Calculations with PBEsol in GPAW were used to determine at which strain along [010] under uniaxial stress the mean nearest-neighbour distance of K3Na2Cl5 (Immm) came to 2.8932 Å, within 0.0005 Å. Only the settings -0.5, 0, +0.5 and +1 % were available for the runs.

Starting at 0 %, the first result was 2.8980 Å.

At this stage the result was too high. It is known that stretching a crystal usually moves its atoms apart, so the search moved to −0.5 %. There the value was 2.8931 Å.

Since this fell within the tolerance, the search stopped after two runs.

Between the runs, an interpolation gave about −0.490 % as the setting for exactly 2.8932 Å.